**Matching a required band gap within crystals of space group Cm**

This memo records a search among 13 crystals of space group Cm for a band gap of 3.678 eV within 0.070 eV, calculating one candidate at a time with PBE in GPAW. Known formation energies of the candidates, from earlier calculations, are as follows.

```
candidate   formation energy (eV/atom)
Si4Sn                           0.0897
AlGa2InSb4                     −0.1525
Mg6Te3Se2S                     −1.0687
Si5Ge4PbC2                      0.3221
Ga2Ge2Te5                      −0.1100
Na2Sb2TeS3                     −0.5904
Cd5Se2S3                       −0.6441
La2LuY3O9                      −3.4441
HfTaNbN3                       −1.2636
Cs4Te5Se                       −0.7556
BaMg2Al2                       −0.0980
ZrSiC2                         −0.2149
Si4Sn5C3                        0.5064
```

Among crystals of space group Cm, formation energy and band gap mostly move in opposite directions in earlier results: a higher formation energy goes with a smaller band gap. The search uses this.

Candidate 1: Si4Sn. Result: 0.274 eV. Since the value falls short of the target, La2LuY3O9 is chosen next for its lower formation energy of −3.4441 eV/atom. Result: 3.651 eV. The target of 3.678 eV is met by this crystal, and the search stops here.